### Target minimum direct gap of K2Te (antifluorite): search over the pressure

The pressure is varied until the minimum direct gap of K2Te (antifluorite) lies within 0.030 eV of 2.657 eV. The minimum direct gap is obtained with r2SCAN in GPAW. Only the settings 0, 1, 2 and 4 GPa are available for calculation.

The search starts at 4 GPa, which gives 3.220 eV. At the starting setting, which lies at one end of the range, the value came out too high. All remaining candidates lie on one side of this setting. Of these, 2 GPa was run next. Its result is 2.985 eV.

The last two runs, joined by a straight line, point to about −0.8 GPa. The closest available setting, 0 GPa, gives 2.677 eV. The deviation from 2.657 eV is within the tolerance. In total, the search took three runs.